## Picking one of the crystals of three elements to match a transverse speed of sound

Calculations with PBEsol in VASP 6.6.1, done one candidate at a time, were used to find which of 9 crystals of three elements has a transverse speed of sound of 1.6 km/s, within 0.2 km/s. For reference, here is the volume per atom of every candidate, taken from earlier calculations:

```
candidate  structure  volume per atom (Å³)
Ti2NbGe6        C222                  15.6
Al4SiO8         C2/m                   9.6
HfGeO4          Cmmm                  10.9
TiNb2B6         R-3m                   8.9
NbAlC2        P4/mmm                  10.4
Si5Sn2C         Cmm2                  20.2
NaSbF6         Fm-3m                  18.4
ZrCuPb2       P4/nmm                  21.2
Ta3Ru2W       P4/mmm                  15.9
```

Earlier results for crystals of three elements show that those with a larger volume per atom mostly have a lower transverse speed of sound. That guides the choice here. The first run, for HfGeO4, gives 3.8 km/s. Above target, so the next candidate has a larger volume per atom: Ta3Ru2W at 15.9 Å³. It gives 2.4 km/s. A linear estimate through the last two runs gives about 18.8 Å³ in volume per atom. The closest candidate not yet run is NaSbF6, at 18.4 Å³. It gives 1.7 km/s. That is close enough to 1.6 km/s to be within the tolerance, so this crystal is the one sought.